It is asked at which biaxial strain in the (001) plane the band gap of PbS (rock salt) reaches 0.27 eV, within 0.01 eV. The question is answered by calculations with PBEsol in VASP 6.6.1. The settings open to calculation are restricted to 0, +1.2, +2.4 and +3.6 %.

A first calculation is made at +3.6 %, giving 0.38 eV.
A value that is too high was obtained in the first run, which used the end point of the range of settings. The remaining settings all lie on one side of it, and +1.2 % is taken next. It gives 0.27 eV.
The deviation from the target of 0.27 eV is within the tolerance, so the search stops here, after two runs in all.